Na2Ni2CS (P4mm): mean nearest-neighbour distance as a function of biaxial strain in the (001) plane

Calculations with PBEsol, performed in VASP, were used to establish at which biaxial strain in the (001) plane the mean nearest-neighbour distance of Na2Ni2CS (P4mm) came to 2.281 Å within a tolerance of 0.001 Å. The calculations were restricted to -2, -1, 0, +1 and +2 %, and no other settings were available.

The initial setting was -1 %, for which 2.284 Å was obtained.

The current value was too high, and because stretching a crystal usually moves its atoms apart, the search turned to the side this implied. At -2 % the result was 2.281 Å.

This met the target of 2.281 Å within the tolerance, and no further runs were made.